At which pressure does the maximum zone-centre phonon frequency without LO shift of LiZnP (half-Heusler) reach 424.86 cm⁻¹, within 4.00 cm⁻¹? Calculations with PBEsol in VASP answer this. Runs could be performed at 0, 3, 6 and 12 GPa and at no other settings.

To begin with, a run at 0 GPa gives 379.40 cm⁻¹. With the first run placed at the extreme end of the range and its result too low, the search could only move in one direction. 6 GPa was therefore tried next, giving 422.32 cm⁻¹. That result is within the tolerance, and no further runs were needed.